Choosing the biaxial strain in the (001) plane that gives Ti2CuAg (P4mm) a wanted Fermi velocity

We look for the biaxial strain in the (001) plane at which Ti2CuAg (P4mm) has a Fermi velocity of 3.55 ×10⁵ m/s. A deviation of up to 0.02 ×10⁵ m/s is accepted. The calculations use PBE in FLEUR. Calculations are available only at -0.75, 0, +0.75 and +1.5 %.

At +0.75 %, the first run gives 3.65 ×10⁵ m/s. The result is above the target. A single run gives no direction. So a second run follows at -0.75 %, and it gives 3.87 ×10⁵ m/s. A linear estimate from the last two runs puts the target near +1.43 %. The closest setting that can be used is +1.5 %. The run there gives 3.56 ×10⁵ m/s. That meets the target of 3.55 ×10⁵ m/s. No further runs are needed.